At which share of Ti replaced by Sn does the volume per atom of ZrTiO4 (Pmma) come to 11.587 Å³, within 0.040 Å³? This was determined from PBEsol calculations in the unnamed plane-wave code. Only the settings 0, 25, 50, 75 and 100 % are accessible in the present set of runs.

The first run, at 50 %, gives 12.026 Å³. The value exceeds the target, and with a single run the direction is unknown. At 0 %, a second calculation gives 11.575 Å³. No further settings were tried, as this value falls within the tolerance. The search thus required two runs.